## The biaxial strain in the (001) plane that gives Ti2SiGe (P2_1/m) a chosen density

For Ti2SiGe (P2_1/m), the density depends on biaxial strain in the (001) plane. The aim is a value of 5.40 g/cm³, within 0.01 g/cm³. The calculations are done with PBEsol in the unnamed code. The settings at which a calculation may be performed are restricted to -0.5, 0, +0.5 and +1 %.

The search begins at 0 %. There the value is 5.42 g/cm³.

So far the result was too high. It is known that stretching a crystal usually lowers its density. That pointed to +1 % as the next setting. The run gave 5.36 g/cm³.

The last two runs give a straight line. That line hits the target at roughly +0.33 %. So the next run is at +0.5 %. It yields 5.39 g/cm³.

The target is 5.40 g/cm³, and this is within the tolerance. We stop here.